## The minimum direct gap of Li2O (antifluorite) as a function of biaxial strain in the (110) plane: locating the target

The question for Li2O (antifluorite) is at which biaxial strain in the (110) plane its minimum direct gap reaches 7.66 eV, within 0.03 eV. We are answering it with G0W0@PBE calculations in VASP. For the geometry, we relied on structures relaxed earlier with PBEsol. Only 0, +1.2, +2.4 and +3.6 % are open to us as settings for the runs.

The first run, at +3.6 %, gives 7.26 eV. A value that is too low from the very end of the range narrows things down to one side. Our next run therefore used +2.4 %, and it returned 7.47 eV.

The linear estimate from the two most recent runs is about +1.3 %, so we went to the nearest available setting, +1.2 %. That gives 7.67 eV. We are now within the tolerance of the target, so no further runs are needed. In total the search took three runs.